I search 11 films that contain phosphorus for a work function of 3.651 eV ± 0.070 eV, calculating one candidate after another with PBEsol in VASP.

I start from the mean nearest-neighbour distances of the candidates, which earlier calculations provide:

```
candidate       crystal structure                     film  mean nearest-neighbour distance (Å)
SrZrPI(11-20)                 R3m                    4.0 Å                                 2.71
SrPd2BiP(110)                I4mm                    6.6 Å                                 2.56
FeCo2WP2(100)              Pmn2_1                    3.6 Å                                 2.27
Ta2WPN2(10-10)                  –    9 Å, P at the surface                                 2.13
MnCoP(010)                   Pnma                    3.4 Å                                 2.25
Pd3P(010)                    Pnma                   11.1 Å                                 2.31
RuP(100)                     Pnma                    5.5 Å                                 2.30
Al5Sb2P3(110)                   –  10 Å, Sb at the surface                                 2.39
NiSi2P3(100)                 Imm2                    7.0 Å                                 2.20
Ca4SbPO(100)                 I4mm                    6.8 Å                                 2.52
W3P2N(100)                      –    8 Å, N at the surface                                 2.21
```

Among films that contain phosphorus, a larger mean nearest-neighbour distance has mostly gone with a smaller work function in earlier results. This guides which candidate I try next.

1. The search begins with Ta2WPN2(10-10), with a work function of 4.888 eV.
2. Above the target, so the next candidate should have a larger mean nearest-neighbour distance. Al5Sb2P3(110), at 2.39 Å, gives 4.363 eV.
3. The result is above the target. Next is SrPd2BiP(110), whose mean nearest-neighbour distance is larger at 2.56 Å. It gives 3.626 eV.

This is the crystal I was looking for, so the search ends here.